Screening crystals of space group P4bm by volume per atom

Goal: a volume per atom of 16.0 Å³, within 0.2 Å³, among 12 crystals of space group P4bm. Method: PBE+U in VASP, applied to one candidate after another. The table gives the known mean atomic mass of each candidate:

```
candidate   mean atomic mass (u)
V2MnTl2O8                  53.35
Ba2MnGe2O8                 46.37
Ba2CrSn2O8                 53.24
Li2MnN2O8                  17.29
K2V3O8                     27.62
Na2V3O8                    25.14
Sr2VGe2O8                  38.42
Sr2CrGe2O8                 38.50
Ca2VGe2O8                  31.10
Ba2VSi2O8                  39.21
Sr2MnSi2O8                 31.87
Rb2V2MnO8                  35.06
```

Among crystals of space group P4bm, a higher mean atomic mass mostly goes with a larger volume per atom. Earlier results show this. It guides which candidate to try next.

We calculate Ba2VSi2O8 first. Its volume per atom is 15.1 Å³.

Below the target, so we move to a higher mean atomic mass. Ba2MnGe2O8 (46.37 u) yields 16.1 Å³.

That crystal meets the target of 16.0 Å³. The search ends after two runs.